At which strain along [100] under uniaxial stress does the mean nearest-neighbour distance of AlGa2InAs4 (P-4m2) come to 2.4598 Å, within 0.0007 Å? Calculations with GFN1-xTB in tblite give the answer. Keep in mind that runs exist for -3.6, -2.4, -1.2 and 0 % only.

The search begins with a run at 0 %. The result is 2.4695 Å. The value so far is too high. Since stretching a crystal usually moves its atoms apart, the next run moves to -2.4 %, which gives 2.4599 Å. The run at -2.4 % gives 2.4599 Å and meets the target of 2.4598 Å. In total we needed two runs.